Screening crystals that contain zirconium by volume per atom

Which of 9 crystals that contain zirconium has a volume per atom of 14.8 Å³, within 0.2 Å³? We calculate the volume per atom one candidate at a time with PET-OMat-S in UPET.

We start from the known mean atomic mass of all candidates:

```
candidate  structure  mean atomic mass (u)
Zr3Hf2N5      I4/mmm                    70
Zr2NbN3         Cmcm                    53
Zr2Rh3Mo        R-3m                    98
BaZrInSi2       Cmmm                    80
ZrTaV2Si4       Pmm2                    61
Zr3N2            R3m                    60
ZrHfCo6B        P4mm                    70
Ba2ZrGeO6      Fm-3m                    53
ZrHf2TiO8        I-4                    52
```

To choose candidates, we use a trend from earlier results: among crystals that contain zirconium, a higher mean atomic mass mostly comes with a larger volume per atom.

1. The first candidate is Ba2ZrGeO6, and its volume per atom comes out as 13.7 Å³.
2. The value lies below the target, so the next candidate has a higher mean atomic mass: Zr3N2 at 60 u, giving 14.7 Å³.

This meets the target 14.8 Å³, so this crystal is the one we look for. The search ends after two runs.